The target is a volume per atom of 25.70 Å³ for ZnCu2GeTe4 (I-42m), with an accepted deviation of 0.03 Å³. The required biaxial strain in the (001) plane is found from a series of LDA calculations in GPAW. Calculations can be performed only at 0, +0.8, +1.6 and +2.4 %.

The first run is made at 0 % and gives 25.61 Å³. The value obtained so far is too low. Since stretching a crystal usually gives it more volume, the next run is made with +1.6 %, which gives 25.92 Å³. The last two runs are joined by a straight line, which meets the target at roughly +0.46 %. A run at +0.8 %, the nearest available setting, yields 25.77 Å³. The search ends without a match. Between 0 % and +0.8 %, which are neighbours among the available settings, the target of 25.70 Å³ is crossed, yet both results fall outside the tolerance. +0.8 % comes closest, giving 25.77 Å³. Linear interpolation places the target at about +0.45 %.